A search for a set minimum direct gap across crystals of space group Pmn2_1

The task is to find which of 10 crystals of space group Pmn2_1 has a minimum direct gap of 1.921 eV, within 0.030 eV. We calculate the minimum direct gap one candidate at a time with SCAN in VASP. A prior PBEsol relaxation fixes the structures used here. Below, the table shows the mean atomic mass already available for all candidates.

| candidate | mean atomic mass (u) |
|---|---|
| GaInSeS | 73.89 |
| AlInP2 | 50.94 |
| Li3AsO4 | 19.97 |
| WSnO5 | 54.65 |
| RbNaLi2O2 | 25.72 |
| MgCdSn2O6 | 47.01 |
| GaAgHg2S4 | 88.38 |
| GaCd2AgS4 | 66.33 |
| Al2AsP | 39.96 |
| Zn2GaAgS4 | 54.57 |

Within crystals of space group Pmn2_1, a higher mean atomic mass mostly means a smaller minimum direct gap, as earlier results show. This trend steers the selection. The first candidate is MgCdSn2O6, with a minimum direct gap of 2.140 eV. To bring the value down, we pick a crystal with a higher mean atomic mass, AlInP2 at 50.94 u. It gives 1.920 eV. The result lies within the tolerance, so this is the crystal we look for, found after two runs.